### Setting the volume per atom of NbN (I4_1md) by means of biaxial strain in the (001) plane

Runs with r2SCAN in VASP are used to find the biaxial strain in the (001) plane at which NbN (I4_1md) reaches a volume per atom of 10.50 Å³. A deviation of up to 0.02 Å³ is accepted. Calculations are available only at -2.25, -1.5, -0.75 and 0 %.

At 0 %, the first run gives 10.87 Å³. A result that is too high calls for a change of setting. The change is chosen because stretching a crystal usually gives it more volume. -0.75 % is taken next. It yields 10.74 Å³.

A straight line through the last two runs reaches the target at about -2.13 %. The nearest available setting is -2.25 %. It gives 10.50 Å³. This value is close enough to the target. The search is complete.

The runs described above are listed below in the order in which they were made.

<table>
<tr><th>strain (%)</th><th>volume per atom (Å³)</th></tr>
<tr><td>0</td><td>10.87</td></tr>
<tr><td>-0.75</td><td>10.74</td></tr>
<tr><td>-2.25</td><td>10.50</td></tr>
</table>